Goal: find, among 13 crystals that contain tantalum, a crystal with a formation energy of -0.630 eV/atom, within 0.100 eV/atom. We run SevenNet-0 in SevenNet on one candidate at a time.

Here is the mean nearest-neighbour distance of each candidate, from earlier calculations:

| candidate | mean nearest-neighbour distance (Å) |
|---|---|
| TaNbN2 (Imm2) | 2.2301 |
| TaRu (R-3m) | 2.7448 |
| TaRu (CsCl type) | 2.7549 |
| TaN (NiAs type) | 2.2429 |
| TaCdSe2 (P-6m2) | 2.6911 |
| TiTaW2 (F-43m) | 2.7839 |
| HfTaNbN3 (Imm2) | 2.1897 |
| LiTaO3 (C2/m) | 2.0099 |
| MgTaO3 (cubic perovskite) | 2.1681 |
| TaW3N4 (Pmm2) | 2.1448 |
| TaW2N3 (P-62c) | 2.2162 |
| TaWMo2 (Heusler) | 2.7762 |
| Sr2TaAlO6 (P4/mmm) | 2.1021 |

Here's a helpful pattern: among crystals that contain tantalum, the mean nearest-neighbour distance and the formation energy tend to rise together. A larger mean nearest-neighbour distance mostly means a higher formation energy.

1. The first candidate is TaWMo2, which gives -0.227 eV/atom.
2. The value being too high, the search turns to TaRu (R-3m), which has a smaller mean nearest-neighbour distance (2.7448 Å). Its calculated value is -0.135 eV/atom.
3. So TaRu (R-3m) took us further from the target, even though mean nearest-neighbour distance said otherwise. Mean nearest-neighbour distance is only a rough guide, and the search continues. Since the result is above the target, we pick TaCdSe2 with its smaller mean nearest-neighbour distance of 2.6911 Å. That gives -0.626 eV/atom.

This crystal fits, and the search ends after three runs.